This page tracks a search through 9 films that contain arsenic for a minimum direct gap of 1.72 eV within 0.05 eV, with each candidate calculated separately in VASP at the r2SCAN level. For each candidate, the mean nearest-neighbour distance is known from earlier work, and the table below summarises it.

| candidate | crystal structure | film | mean nearest-neighbour distance (Å) |
|---|---|---|---|
| AlAs(001) | Pa-3 | 3.5 Å | 2.39 |
| Al2GaSbAs2(100) | I-4m2 | 4.2 Å | 2.43 |
| RbAsF6(11-20) | R-3 | 11.4 Å | 1.89 |
| In2AsN(100) | Pmn2_1 | 3.9 Å | 2.19 |
| Al4As3P(010) | Cm | 6.0 Å | 2.39 |
| AlGa4Sb2As3(11-20) | R3m | 6.2 Å | 2.51 |
| GaIn2SbAs2(010) | Cm | 4.3 Å | 2.52 |
| Al5AsP4(100) | Imm2 | 3.9 Å | 2.29 |
| AlGa2As3(010) | Imm2 | 12.1 Å | 2.44 |

Earlier results for films that contain arsenic show that those with a larger mean nearest-neighbour distance mostly have a smaller minimum direct gap, and this guides which candidate to try next.

The search begins with AlAs(001), at 2.46 eV. Because the result is too high, we choose AlGa4Sb2As3(11-20) next, whose mean nearest-neighbour distance of 2.51 Å is larger. Its value is 0.56 eV. A straight line through the last two results puts the target at a mean nearest-neighbour distance of about 2.44 Å. Of the remaining candidates, AlGa2As3(010) comes nearest with 2.44 Å, and it gives 1.75 eV. This crystal therefore fulfils the search, which ends after three runs.